**Density as a selection criterion for crystals of two elements**

Which of 13 crystals of two elements has a density of 12.52 g/cm³, within 0.40 g/cm³? The density is calculated with PBEsol in the unnamed plane-wave code, one candidate at a time. The mean atomic mass of each candidate is already known and listed below.

| candidate | mean atomic mass (u) |
|---|---|
| VGe2 (I4/mmm) | 65.40 |
| RhPb (P6/mmm) | 155.06 |
| AlGa2 (fluorite) | 55.48 |
| W3As4 (I4/mmm) | 121.60 |
| Al7Ag (Fm-3m) | 37.09 |
| Ta2Ni3 (P4/nmm) | 107.60 |
| SnO2 (C222_1) | 50.24 |
| AgSn2 (R-3m) | 115.10 |
| Cu3Ge (I4/mmm) | 65.82 |
| Ca3Ga8 (Immm) | 61.64 |
| TiMo5 (P4/mmm) | 87.94 |
| Ta2C (P-31m) | 124.64 |
| Al5Fe3 (P4/mmm) | 37.81 |

For crystals of two elements, earlier results indicate that a higher mean atomic mass mostly goes with a higher density. The search uses this relation. The calculation for TiMo5, the first candidate, gives a density of 9.53 g/cm³. The last value is too low. Choosing a higher mean atomic mass leads to AgSn2, with a mean atomic mass of 115.10 u, which gives 7.71 g/cm³. The result for AgSn2 departs from the expected trend and takes the value away from the target, so the mean atomic mass cannot be all that matters. The search continues. Since the value falls short of the target, we turn to a crystal with a higher mean atomic mass, RhPb (155.06 u). Its result is 12.53 g/cm³. This matches the target of 12.52 g/cm³ within the tolerance. The crystal sought has been found.